The question here is which of 10 crystals that contain indium has a band gap of 0.932 eV, within 0.070 eV. The band gap is calculated with PBEsol in GPAW 26.7.0, one candidate at a time. All crystal structures were first relaxed with PBE, and the calculations were then done on those structures.

Each candidate's mean atomic mass is known in advance and appears in the table below.

\begin{tabular}{lrr}
\hline
candidate & structure & mean atomic mass (u) \\
\hline
InCdAgSb2 & Cmc2\_1 & 116 \\
ScInN2 & C2 & 47 \\
NaMn2InTe4 & I-42m & 95 \\
Al2GaInSb4 & P1 & 91 \\
InAgSe2 & I-42d & 95 \\
Al2InP3 & R3 & 44 \\
AlInO3 & C2/m & 38 \\
Ga2InAs3 & Imm2 & 80 \\
AlIn3As4 & Cm & 84 \\
GaInAsN & Pm & 68 \\
\hline
\end{tabular}

We rely on a trend seen in earlier results for crystals that contain indium. Those with a higher mean atomic mass mostly have a smaller band gap. The search begins with Ga2InAs3, and the result is 0.000 eV. The value lies below the target. The next candidate, ScInN2, has a lower mean atomic mass of 47 u and yields 1.674 eV. A straight line through the two latest results meets the target at a mean atomic mass of about 62 u, so the next candidate is GaInAsN, at 68 u. It yields 0.000 eV. No candidate was found. Going by the results collected and the rule used to choose candidates, a crystal that meets the target would have a mean atomic mass between 47 u and 68 u. None of the candidates still untried falls there. The best result, 1.674 eV, belongs to ScInN2.